This section looks for a crystal among 11 crystals of four elements whose extinction coefficient at 193 nm is 1.3, within 0.1. Candidates are calculated one after another with r2SCAN in VASP 6.6.1. The geometries come from an earlier relaxation with PBEsol.

Earlier calculations give the band gap for every candidate, as listed here.

| candidate | structure | band gap (eV) |
|---|---|---|
| Ge4TeSeS2 | Pm | 0.00 |
| ZrZnAg2Se4 | I-42m | 1.23 |
| Cu2HgSnTe4 | I-4 | 0.00 |
| ZrZnCu2Se4 | I-42m | 1.02 |
| K3NaH4S4 | P1 | 3.48 |
| KNa3H4S4 | P1 | 3.55 |
| Cu2HgSnS4 | I-4 | 0.00 |
| LaLu4Y3O12 | Pm | 4.99 |
| Lu2NbVO8 | C2 | 2.98 |
| Cu2HgSnSe4 | I-4 | 0.00 |
| LaLu2YO6 | Pmn2_1 | 5.00 |

The choice of candidates follows a pattern seen in earlier results for crystals of four elements: a larger band gap mostly comes with a lower extinction coefficient at 193 nm.

For Cu2HgSnTe4, the first candidate, the result is 2.1. The result exceeds the target. Moving to a larger band gap, the next candidate is Lu2NbVO8 (2.98 eV), which gives 1.0. The result falls short of the target. Moving to a smaller band gap, the next candidate is ZrZnAg2Se4 (1.23 eV), which gives 1.3. With this result, the search has found its crystal.